At which biaxial strain in the (001) plane does the volume per atom of WSi2 (I4/mmm) come to 13.08 Å³, give or take 0.02 Å³? We answer this with PBEsol runs in GPAW. The available settings are limited to -1.5, -1, -0.5 and 0 %, and the answer must be sought among these.

Starting point 0 %, result 13.41 Å³. With the value too high and knowing that stretching a crystal usually gives it more volume, we step over to -0.5 %. That run gives 13.30 Å³. Drawing a straight line through the last two points puts the target near -1.50 %. So next is -1.5 %: 13.09 Å³. This falls within the tolerance of the target, and the search ends after three runs.